Searching among films that contain silicon for a given net spin moment per atom

There are 14 films that contain silicon to choose from. We want one whose net spin moment per atom is 1.093 μB, within 0.040 μB, and we calculate one candidate at a time with r2SCAN in VASP. The crystal structures were relaxed beforehand with PBEsol, a different method from the one used for these values.

The density of states near the Fermi level of each candidate has been calculated before. These results are collected below.

```
candidate         crystal structure                     film  DOS within 0.2 eV of the Fermi level (states/eV per atom)
Ti4Co5Si6(110)                    –   9 Å, Ti at the surface                                                       0.43
VSi2(0001)                        –    8 Å, V at the surface                                                       0.36
Fe2Si(11-20)                  P-3m1                    5.8 Å                                                       0.75
VMo2Si5Ge(010)                   Cm                    9.0 Å                                                       0.49
ZrFe2Si2(100)                I4/mmm                    3.8 Å                                                       0.58
MnSi(001)                     P2_13                    6.7 Å                                                       0.54
CoRuSiGe(100)                  P2_1                    9.3 Å                                                       0.47
LaMn2Si2(101)                I4/mmm                   11.1 Å                                                       0.68
TiVSi4(110)                    F222                    6.0 Å                                                       0.46
CoRuSi2(100)                   P2_1                    9.1 Å                                                       0.41
CoNiSi2(110)                   Pmm2                    8.6 Å                                                       0.47
NdAu2Si2(100)                I4/mmm                    4.3 Å                                                       0.80
Hf3TiTa2Si4(100)                  –  14 Å, Ti at the surface                                                       0.53
HfCoIrSi2(110)                 Cmme                    9.5 Å                                                       0.45
```

For films that contain silicon, earlier results suggest a pattern. Where the density of states near the Fermi level is higher, the net spin moment per atom is mostly larger as well. We let this guide the search.

1. We begin with HfCoIrSi2(110). Its net spin moment per atom comes out as 0.118 μB.
2. Too low. To bring the value up, we move to a higher density of states near the Fermi level. The next candidate is LaMn2Si2(101) with 0.68 states/eV per atom, and it gives 1.102 μB.

That value is near enough to the target, and we stop here with this crystal.